Below, the share of Si replaced by Ge is varied for HfNiSi (half-Heusler) until its band gap lies within 0.006 eV of 0.652 eV. The calculations were done in VASP with PBE. Results can be looked up for the settings 0, 25, 50, 75 and 100 %, but not for any intermediate setting.

The search begins with a run at 50 %. The result is 0.615 eV. This value is too low. With only one run we cannot tell in which direction to move, so we try 100 % next and get 0.556 eV. A straight line through the two latest points meets the target at roughly 19 %, so the next run is at the nearest available setting, 25 %. It yields 0.648 eV. Since this is within the tolerance, the search is complete.